Pressure required for a given volume per atom in CoNi2RuSi8 (R-3m)

At which pressure does the volume per atom of CoNi2RuSi8 (R-3m) reach 13.07 Å³, within 0.04 Å³? This is determined by calculations with r2SCAN in the unnamed code. Only the settings 0, 3, 6, 9 and 12 GPa are available for calculation.

The search begins at 0 GPa, which gives 13.26 Å³. Result so far: too high. It is known that pressure lowers the volume per atom. Accordingly, 6 GPa was run next and gave 12.86 Å³. The linear estimate is about 2.8 GPa. Nearest setting: 3 GPa. Result: 13.05 Å³. This meets the target of 13.07 Å³ within the tolerance. No further runs were made.